The question is at which biaxial strain in the (10-10) plane the in-plane stress of TaCo6W (P-6m2) reaches -5.5 GPa, within 0.9 GPa, and PBE calculations in VASP 6.6.1 are used to find it. Runs are only possible at -2, -1, +1 and +2 %, so the answer has to come from one of those settings.

A first calculation at -2 % comes out at -10.1 GPa. The value so far is too low, and since more stretching needs more tensile stress, the next setting to try is +1 %, which gives 4.5 GPa.

Drawing a straight line through the two most recent points puts the target near -1.1 %, so the next run is at -1 %, the closest setting available, and it yields -4.9 GPa. That is within the tolerance of the target, so the search stops here.

All of the runs mentioned so far are collected below, in the order in which they were made.

```
strain (%),in-plane stress (GPa)
-2,-10.1
1,4.5
-1,-4.9
```